### Reaching a wanted density in RuSi (CsCl type): a scan of the pressure

Using PBE in VASP 6.6.1, we search for the pressure that gives RuSi (CsCl type) a density of 8.57 g/cm³, within 0.02 g/cm³. At settings other than 0, 3, 6 and 12 GPa, no runs could be done.

At 12 GPa, the first calculation gives 8.85 g/cm³. Up to this point the value was too high. It is known that pressure raises the density, so the search moved to 3 GPa and obtained 8.58 g/cm³. This is within the tolerance, so the search ended after two runs.